# Searching films with (111) faces for a target surface energy

One candidate at a time, calculations with PBEsol in VASP determine the surface energy until one of 9 films with (111) faces gives 2.124 J/m² within 0.070 J/m². Earlier calculations give the mean nearest-neighbour distance of each candidate, as the following table lists.

\begin{tabular}{lrrr}
\hline
candidate & crystal structure & film & mean nearest-neighbour distance (Å) \\
\hline
CdPt3(111) & Cu3Au type & 6.9 Å & 2.766 \\
Ru(111) & fcc & 6.5 Å & 2.600 \\
Mg2Ge(111) & antifluorite & 14.7 Å & 2.725 \\
Ni3Pt(111) & Cu3Au type & 4.2 Å & 2.476 \\
Ni3Si(111) & Cu3Au type & 6.0 Å & 2.424 \\
Ni(111) & fcc & 8.0 Å & 2.428 \\
Cu(111) & fcc & 22.7 Å & 2.516 \\
Li2Se(111) & antifluorite & 6.9 Å & 2.538 \\
Fe3Pd(111) & Cu3Au type & 4.2 Å & 2.440 \\
\hline
\end{tabular}

In earlier results for films with (111) faces, the surface energy is mostly lower when the mean nearest-neighbour distance is larger. The candidates are chosen with this in mind. Starting with Mg2Ge(111), the search obtains 0.651 J/m². The value is too low, so Cu(111), with a smaller mean nearest-neighbour distance of 2.516 Å, comes next and gives 1.598 J/m². That is too low, so the next candidate has a smaller mean nearest-neighbour distance: Ni(111), with a mean nearest-neighbour distance of 2.428 Å. It gives 2.290 J/m². By a linear estimate, the target corresponds to a mean nearest-neighbour distance of about 2.449 Å. Of the candidates left, Fe3Pd(111) with 2.440 Å comes closest and returns 2.163 J/m². This crystal is the one the search looks for, so the search stops here.